Among 15 crystals of four elements, a crystal with a maximum zone-centre phonon frequency without LO shift of 239.07 cm⁻¹, within 30.00 cm⁻¹, is sought. The candidates are calculated individually with PET-OMat-S in UPET 0.3.1.

Values of the volume per atom, known from earlier calculations, are listed for all candidates below.

```json
[
  {"candidate": "Au3Pd2Pt2Rh (P2/m)", "volume per atom (Å³)": 16.128},
  {"candidate": "La2NiGeO6 (P4/mmm)", "volume per atom (Å³)": 11.877},
  {"candidate": "Lu3PdPt2Bi3 (Imm2)", "volume per atom (Å³)": 24.646},
  {"candidate": "CoPdPtRu (Pmmm)", "volume per atom (Å³)": 14.022},
  {"candidate": "Ga2B2AsN3 (Pmm2)", "volume per atom (Å³)": 12.494},
  {"candidate": "Al2GaIn2N5 (R3m)", "volume per atom (Å³)": 12.951},
  {"candidate": "AlGa2In2P5 (Cm)", "volume per atom (Å³)": 22.908},
  {"candidate": "Mg5TeSe3S (Imm2)", "volume per atom (Å³)": 27.510},
  {"candidate": "GaIn3Sb3As (Cm)", "volume per atom (Å³)": 33.006},
  {"candidate": "Cs2GePbI6 (P4/mmm)", "volume per atom (Å³)": 48.093},
  {"candidate": "Y2In3BAs6 (Cm)", "volume per atom (Å³)": 26.804},
  {"candidate": "AlGa2SbAs2 (I-4m2)", "volume per atom (Å³)": 25.690},
  {"candidate": "La2ScTiO6 (Pm)", "volume per atom (Å³)": 15.857},
  {"candidate": "MnCo2CuGe2 (P-3m1)", "volume per atom (Å³)": 12.449},
  {"candidate": "HfTi2WO8 (Pmmm)", "volume per atom (Å³)": 11.680}
]
```

Previous calculations on crystals of four elements show that a lower maximum zone-centre phonon frequency without LO shift is mostly found together with a larger volume per atom. The next candidate is chosen with this in mind.

Calculation begins with La2ScTiO6, which gives 601.36 cm⁻¹.

Since the value exceeds the target, the next candidate has a larger volume per atom. This is Mg5TeSe3S (27.510 Å³), which yields 339.59 cm⁻¹.

On a linear estimate from the last two results, a volume per atom of roughly 31.985 Å³ is required. The nearest remaining candidate is GaIn3Sb3As, at 33.006 Å³, which yields 218.84 cm⁻¹.

Since the value is sufficiently close to the target of 239.07 cm⁻¹, this is the crystal that was being looked for. The search required three runs.